Selection of crystals that contain nitrogen by density

The search looked for a density of 3.47 g/cm³, within 0.08 g/cm³, among 10 crystals that contain nitrogen. Each candidate was calculated in turn in UPET at the PET-OMAD-S+D3(BJ) level. Below, the already known mean atomic mass is listed for every candidate.

| candidate | mean atomic mass (u) |
|---|---|
| YScGaN3 (Imm2) | 40.93 |
| AlB5P3N3 (Cm) | 18.00 |
| Sc2GaInN4 (P-42m) | 41.31 |
| MgTiN2 (R-3m) | 25.05 |
| ScInN2 (P3m1) | 46.95 |
| ScAl2N3 (Cm) | 23.49 |
| Sc5AlN6 (P-6m2) | 27.98 |
| Y2Sc4AlN7 (I4mm) | 34.48 |
| AlGa3B4As4N4 (P-6m2) | 39.69 |
| Zn2BrN (P3m1) | 56.17 |

In earlier results for crystals that contain nitrogen, those with a higher mean atomic mass tended to have a higher density. Candidates were chosen with this in mind.

For the first candidate, ScInN2, the result was 5.39 g/cm³. Since the value exceeded the target, the next candidate was ScAl2N3, with a lower mean atomic mass of 23.49 u. Its result was 3.45 g/cm³. The search ended here, since this was the crystal that had been sought.